Among 17 crystals of space group P-43m, I searched for an elastic constant C11 of 233 GPa within 10 GPa, running PBE in CP2K for one candidate at a time.

Each candidate already has a calculated formation energy from earlier work. These are the values:

```
candidate	formation energy (eV/atom)
SrLi3ScTe4	-1.02
SiSn3C4	0.67
Si3Ge5	0.04
SnC7	1.34
Cs4SnS4	-0.97
NbCu3S4	-0.63
Y3GaN4	-1.10
Al4P3N	-0.67
Al4Sb3As	-0.25
Si7Sn	0.09
Ge3C5	0.72
Ge7C	0.31
Li3NbTe4	-0.75
SrLi3GaTe4	-0.75
Al4AsP3	-0.62
NbAg3S4	-0.51
Rb4SnS4	-0.94
```

Among crystals of space group P-43m, a higher formation energy has mostly gone with a higher elastic constant C11 in earlier results, so the search uses that.

NbCu3S4 first: 93 GPa. That is below target. Next is Si7Sn, with a higher formation energy of 0.09 eV/atom. Result: 135 GPa. Too low, so next a crystal with a higher formation energy: SiSn3C4 (0.67 eV/atom), which gives 230 GPa. This crystal meets the target within the tolerance. Total: three runs.